# On the biaxial strain in the (001) plane required for a prescribed band gap of HgH4C4N2Cl2 (C2/m)

For HgH4C4N2Cl2 (C2/m), the biaxial strain in the (001) plane is sought that yields a band gap of 3.814 eV, with a tolerance of 0.010 eV. Answers are obtained from HSE06@PBE calculations carried out with GPAW. The crystal structures were relaxed beforehand with PBE+D3(BJ). In the present work, only the settings -1.6, -0.8, 0, +0.8 and +1.6 % were accessible to calculation.

At −0.8 %, the first result is 3.693 eV. The result falls short of the target. As the direction of the dependence is not yet known, a further run at +0.8 % is performed, yielding 3.818 eV. The result agrees with the target of 3.814 eV within the tolerance, which concludes the search.